Search among 13 crystals that contain titanium for a formation energy of -0.669 eV/atom, within 0.020 eV/atom. Each candidate is calculated separately with PBEsol, using the unnamed code.

For each candidate, the volume per atom is already available from previous calculations:

| candidate | structure | volume per atom (Å³) |
|---|---|---|
| Ti4V2CN | P-3m1 | 12.67 |
| HfTiWC3 | P3m1 | 10.72 |
| TiAl2Ir | I-4m2 | 14.53 |
| Ti3Al2Mo | P-3m1 | 15.62 |
| Hf2TiVSi4 | Pm | 15.29 |
| Ti6Ta5NbAl12 | I4/mmm | 16.08 |
| TiMo | Cmmm | 15.40 |
| TiAlCuRh | F-43m | 13.65 |
| BaTiAl2O6 | R32 | 10.66 |
| TiWSi4 | F222 | 13.53 |
| Ti2VPt | Heusler | 14.64 |
| TiRuMo2N4 | P3m1 | 9.68 |
| Ti4VC5 | R-3m | 9.64 |

The choice is guided by earlier results for crystals that contain titanium: in these, a larger volume per atom mostly comes with a higher formation energy. The first candidate is TiAlCuRh. Its formation energy comes out at -0.626 eV/atom. Too high. Next is a crystal with a smaller volume per atom, namely TiWSi4 (13.53 Å³), which gives -0.537 eV/atom. The rule of thumb fails for TiWSi4, whose result moved away from the target. So the volume per atom is not sufficient as a guide, and the search proceeds. Since the value exceeds the target, we move to a smaller volume per atom and take Ti4V2CN, whose volume per atom is 12.67 Å³. The result is -0.623 eV/atom. Since the value exceeds the target, we move to a smaller volume per atom and take BaTiAl2O6, whose volume per atom is 10.66 Å³. The result is -2.779 eV/atom. The last result is too low, so the next candidate has a larger volume per atom: HfTiWC3, with 10.72 Å³. It gives -0.655 eV/atom. The result is within the tolerance, so this is the crystal that was looked for.